Control of the lattice parameter a of BeAu (P2_13) by the share of Au replaced by In

At which share of Au replaced by In does the lattice parameter a of BeAu (P2_13) reach 4.7016 Å, within 0.0050 Å? PET-OMat-S calculations in UPET answer this. Calculations are available only at the following settings: 0, 6.25, 12.5 and 25 %.

A first run is made at 25 %. It gives 4.7996 Å. Because the first setting lay at the limit of the range and the value came out too high, only one side is left to search. The run at 6.25 % gives 4.7270 Å. The last step fell short of the target, so the search continues to 0 %, which gives 4.7027 Å. With this value inside the tolerance, the search is complete after three runs.